We look for the biaxial strain in the (001) plane at which HfTi3O8 (P2/m) has a density of 5.604 g/cm³. A deviation of up to 0.010 g/cm³ is accepted. The calculations use PBE in VASP. We can run calculations at the following settings only: -2.4, -1.2, 0, +1.2 and +2.4 %.

We begin with a run at 0 %. This gives 5.575 g/cm³.

The current value is too low. From physics, stretching a crystal usually lowers its density. The search therefore moves to -2.4 %. This run gives 5.689 g/cm³.

The results at -2.4 % and 0 % bracket the target. So -1.2 %, between these two, is tried next. It gives 5.630 g/cm³.

Between -1.2 % and 0 % the result passes the target of 5.604 g/cm³. Neither of these neighbouring settings lands within the tolerance. There is no further setting between them. The closest is -1.2 %, giving 5.630 g/cm³. Linear interpolation places the target at about -0.6 %.

The following table collects every run described so far. The rows follow the order of the calculations.

| strain (%) | density (g/cm³) |
|---|---|
| 0 | 5.575 |
| -2.4 | 5.689 |
| -1.2 | 5.630 |